The biaxial strain in its plane is varied until the mean nearest-neighbour distance of Sc2GeTe2Se2 (single layer) equals 2.757 Å to within 0.001 Å. Each run is a calculation with rev-vdW-DF2 in VASP. Runs can be carried out at -1, -0.5, 0, +0.5 and +1 % only.

An initial calculation at −0.5 % yields 2.753 Å. At this stage the result is too low. It is known that stretching a crystal usually moves its atoms apart. The search therefore moves to 0 %, where the calculated value is 2.757 Å. As this lies within the tolerance, the search terminates here.